For ZrSnSeS3 (P3m1), we search for the biaxial strain in the (0001) plane that brings the density to 4.724 g/cm³, accepting any result within 0.010 g/cm³. All runs use PBE+D3(BJ) in VASP 6.6.1. Runs are available at -3.6, -2.4, -1.2 and 0 % and at no other settings.

At 0 %, the starting point, the calculation yields 4.634 g/cm³.

The value obtained so far is too low. Since stretching a crystal usually lowers its density, the next run uses -1.2 %, which gives 4.718 g/cm³. The result is close enough to the target of 4.724 g/cm³, and no further runs are needed.